The task was to find the strain along [100] under uniaxial stress that brought the transverse strain of LiMnRhO4 (Imma) to 0.514 %, within 0.050 %. Each run was a PET-OMat-S calculation done in UPET. We could only run calculations at -2, -1, +1 and +2 %, so we limited the search to these settings.

The first run, at -1 %, gave 0.253 %. We were too low at this stage. Since a crystal that is stretched in one direction usually shrinks across it, we moved to -2 %, on the side that should correct this. That run gave 0.507 %. Since this was close enough to the target of 0.514 %, no further runs were needed.